This search concerns KLaSn2O6 (P4/mmm): which strain along [100] under uniaxial stress gives a volume per atom of 13.251 Å³, within 0.020 Å³? Each run is a PBEsol calculation in VASP. The settings available for the runs are -2.4, -1.2, 0, +1.2 and +2.4 %, and no others.

Run one is at 0 %. It gives 13.396 Å³. Because stretching a crystal usually gives it more volume and the current value is too high, the next setting to try is −1.2 %. This yields 13.306 Å³. The linear estimate from the last two runs puts the target near −1.9 %. We run at −2.4 %, the closest setting available, and get 13.219 Å³. No setting meets the tolerance. The target 13.251 Å³ falls between −2.4 % and −1.2 %, two neighbouring settings, and the closer of the two is −2.4 % at 13.219 Å³. Interpolating linearly between them gives about −2.0 %.